Using PET-OMat-S in UPET, I search for the share of Co replaced by Zn at which the lattice parameter c of YCo5 (P6/mmm) equals 3.9630 Å, within 0.0007 Å. I can only run the calculation at the following settings: 0, 3.33, 6.67 and 10 %.

A run at 6.67 % comes first, and it yields 3.9599 Å. That is too low, and a single run does not tell me which way to go, so I make a second run at 3.33 %. It gives 3.9523 Å.

The value moved away from the target. Going the other way, to 10 %, I get 3.9631 Å. That meets the tolerance, and the search is complete. If I interpolate between the runs, the value of exactly 3.9630 Å lies at about 9.90 %.